Which of 13 point defects in crystals that contain barium has a maximum gap near the Fermi level of 0.5 eV, within 0.1 eV? To find out, we calculate the maximum gap near the Fermi level with r2SCAN in VASP, one candidate at a time. Previous calculations provide a starting point: the change in volume per atom of each candidate, shown here.

\begin{tabular}{lrrr}
\hline
candidate & crystal structure & defect & change in volume (\%) \\
\hline
BaIF & P4/nmm & 25\% S & -1.9 \\
BaHfN2 & P4/nmm & Si-doped, cell of 32 atoms & 4.3 \\
BaTe2 & I4/mcm & 12.5\% Cs & 2.0 \\
BaCu2Se2 & I4/mmm & As-doped, cell of 25 atoms & 0.2 \\
Ba2TaGaO6 & Fm-3m & Na-doped, cell of 40 atoms & -1.0 \\
Ba2ZrTiO6 & Fm-3m & Sb-doped, cell of 40 atoms & 0.2 \\
BaSi6N8O & Imm2 & V-doped, cell of 32 atoms & 2.2 \\
BaMg2P2 & P-3m1 & Ag-doped, cell of 30 atoms & -0.3 \\
BaSrTi2O6 & P4mm & 4.17\% N & 0.3 \\
BaSr7Ti8O24 & Pm-3m & La-doped, cell of 40 atoms & 0.2 \\
BaH2 & Pnma & Sc-doped, cell of 24 atoms & -7.7 \\
BaY2O4 & spinel & Cs-doped, cell of 56 atoms & 0.9 \\
Ba2ZrPbO6 & I4/m & 8.33\% N & 1.2 \\
\hline
\end{tabular}

Among point defects in crystals that contain barium, a larger change in volume per atom has mostly gone together with a smaller maximum gap near the Fermi level in earlier results. That helps decide which candidate to try.

Our first calculation, for Sb-doped Ba2ZrTiO6, gives 1.8 eV.

The value lies above the target. A crystal with a larger change in volume per atom should help, so V-doped BaSi6N8O (2.2 %) is next, giving 1.3 eV.

The result is above the target, so we turn to a crystal with a larger change in volume per atom, namely Si-doped BaHfN2 (4.3 %), which gives 0.5 eV.

This crystal fits the target of 0.5 eV, and the search ends here.